This memo sets out a search for the pressure giving H4C8N (P-1) an effective electron mass of 1.610 mₑ within 0.040 mₑ, using LDA calculations in VASP. All structures were first relaxed at the HSE06+D3 level. Only the settings 0, 1, 2, 3 and 4 GPa are available for calculation.

We began at 2 GPa, which gives 1.755 mₑ. This is too high, and a single run does not show which way to go, so a second run was made at 0 GPa. It gives 2.315 mₑ.

That moved away from the target, so we went the other way, to 3 GPa, which gives 1.599 mₑ. That lies within tolerance, and no further runs are needed.